# Picking, from crystals that contain iron, a crystal with a chosen Debye temperature

Suppose a Debye temperature of 441 K is required, within 10 K. Which of 9 crystals that contain iron provides it? We calculate candidates one at a time, using UPET with PET-OMat-S. Before starting, we collect the mean nearest-neighbour distance of each candidate from earlier calculations in a table.

| candidate | structure | mean nearest-neighbour distance (Å) |
|---|---|---|
| CrFeO3 | R32 | 2.0036 |
| MnFe2Co3Ni6 | Pmm2 | 2.4771 |
| FeCoNiPt | P2/m | 2.5725 |
| FeCoNiCu | Pmn2_1 | 2.4876 |
| Al8Fe4Co3Ni | Pm-3m | 2.4638 |
| MnFe2CoPt2 | P4/mmm | 2.5796 |
| FeAsO4 | Cmcm | 1.7576 |
| NdFeCuSi3 | P-6m2 | 2.5270 |
| Fe6CoPd | Amm2 | 2.4798 |

Earlier results for crystals that contain iron show that those with a larger mean nearest-neighbour distance mostly have a lower Debye temperature. This guides the choice of the next candidate.

The first candidate is FeCoNiCu, whose Debye temperature comes out as 413 K. As the value falls short of the target, the next candidate should have a smaller mean nearest-neighbour distance. This is Al8Fe4Co3Ni, at 2.4638 Å, which gives 636 K. Too high, then. Next is Fe6CoPd, whose mean nearest-neighbour distance of 2.4798 Å is larger, and it yields 420 K. Too low, then. Next is MnFe2Co3Ni6, whose mean nearest-neighbour distance of 2.4771 Å is smaller, and it yields 474 K. Here the search ends without a result. By the rule that guided it and the outcome of the four runs, the wanted mean nearest-neighbour distance lies between 2.4771 Å and 2.4798 Å. Since none of the untried candidates falls in that interval, there is nothing left to compute. The closest value obtained was 420 K, for Fe6CoPd.